# Solution: choosing among crystals of four elements by phonon-limited resistivity at 300 K

Problem: which of 10 crystals of four elements has a phonon-limited resistivity at 300 K of 19.93 μΩ cm, to within 0.40 μΩ cm? We calculate the phonon-limited resistivity at 300 K with r2SCAN in the unnamed plane-wave code, one candidate at a time. The Drude plasma energy of every candidate is already known from previous calculations. The values are collected here:

| candidate | structure | Drude plasma energy (eV) |
|---|---|---|
| BaIn2AuGe | I4mm | 4.3 |
| Ta2Nb2CN | P3m1 | 5.2 |
| BaAuSi2Ge | I4mm | 4.9 |
| HfTiSi3Ge | C2 | 5.5 |
| NbVBC | P3m1 | 6.0 |
| TiAlNiCu | F-43m | 3.3 |
| TaNb2CN2 | P3m1 | 3.8 |
| TaNb2WC2 | P3m1 | 4.5 |
| SrCuAgGe2 | I-4m2 | 5.6 |
| TaNbRuW | F-43m | 3.5 |

Earlier results for crystals of four elements show that those with a higher Drude plasma energy mostly have a lower phonon-limited resistivity at 300 K. We use this to decide which candidate to try next. The first calculation, for TaNb2CN2, gives 22.65 μΩ cm. The value exceeds the target, so BaIn2AuGe, with a higher Drude plasma energy of 4.3 eV, comes next and gives 22.62 μΩ cm. The value exceeds the target. Next is BaAuSi2Ge, with a higher Drude plasma energy, namely 4.9 eV. The calculation gives 20.86 μΩ cm. The linear estimate through the last two points is a Drude plasma energy of about 5.2 eV. We calculate Ta2Nb2CN, whose Drude plasma energy of 5.2 eV is closest, and get 19.99 μΩ cm. This is the crystal that meets the target of 19.93 μΩ cm, so the search is complete.